r2SCAN calculations in GPAW are used to find the share of Ge replaced by Si at which the lattice parameter c of Ti2WGe6 (C222) equals 6.627 Å to within 0.010 Å. Runs are available at 0, 33.3, 50, 83.3 and 100 % and at no other settings.

At 100 %, the starting point, the calculation yields 6.492 Å. With the starting setting at the edge of what is available and its result below the target, the search can only proceed in one direction. It moves to 50 %, where the calculation returns 6.601 Å. A straight line through the last two runs reaches the target at about 38 %. The nearest available setting is 33.3 %, which gives 6.626 Å. This is within the tolerance, so the search is complete.

Each of the runs above appears in the table below, in the order it was made.

| share replaced (%) | c (Å) |
|---|---|
| 100 | 6.492 |
| 50 | 6.601 |
| 33.3 | 6.626 |